### Which of the films with (11-20) faces that contain tin has the wanted electron affinity

Which of 10 films with (11-20) faces that contain tin has an electron affinity of 3.64 eV, within 0.03 eV? The electron affinity is calculated with PBEsol in the unnamed plane-wave code, one candidate at a time.

From earlier calculations we know the band gap of each candidate. These values are collected below.

| candidate | crystal structure | film | band gap (eV) |
|---|---|---|---|
| SnPb2Se3(11-20) | P-3m1 | 8.5 Å | 0.73 |
| ZnSnSbAs(11-20) | R3m | 8.5 Å | 0.22 |
| Ge2Sn(11-20) | P3m1 | 6.3 Å, H-capped | 0.94 |
| GeSn4Te5(11-20) | R-3m | 8.8 Å | 0.37 |
| Si3GeSnC3(11-20) | R3m | 6.7 Å | 0.25 |
| GeSnTeSe(11-20) | R3m | 8.4 Å | 0.58 |
| Ge3Sn(11-20) | P3m1 | 10.4 Å, H-capped | 0.79 |
| CaSnO3(11-20) | R-3 | 5.5 Å | 2.29 |
| Hg5Ge3Sn2S5(11-20) | – | 9 Å, Sn at the surface | 0.56 |
| SnPb4Se5(11-20) | R-3m | 8.6 Å | 0.79 |

Among films with (11-20) faces that contain tin, a larger band gap mostly goes with a smaller electron affinity, according to earlier results. We use this to choose the next candidate.

We begin with SnPb2Se3(11-20). Its electron affinity comes out as 3.74 eV. To bring the value down, we pick a crystal whose band gap is larger: Ge2Sn(11-20), at 0.94 eV. The result is 3.65 eV. Its value matches the target of 3.64 eV within the tolerance, and the search stops after two runs.